This run series determines the share of Al replaced by Sc at which the mean nearest-neighbour distance of AlN (wurtzite) reaches 1.8762 Å, within 0.0020 Å. Each run is an LDA calculation in CP2K 2026.2. Calculations are restricted to the settings 0, 16.7, 83.3 and 100 %.

The starting setting is 16.7 %. The calculated value there is 1.8834 Å. The first value exceeds the target. To find the direction, a second run is made at 0 %. Its result is 1.8722 Å. Between 0 % and 16.7 % there is no further setting to try. The target of 1.8762 Å falls between their two results, but both miss the tolerance. The best available setting is 0 %, which gives 1.8722 Å. A linear estimate puts the target at roughly 6 %.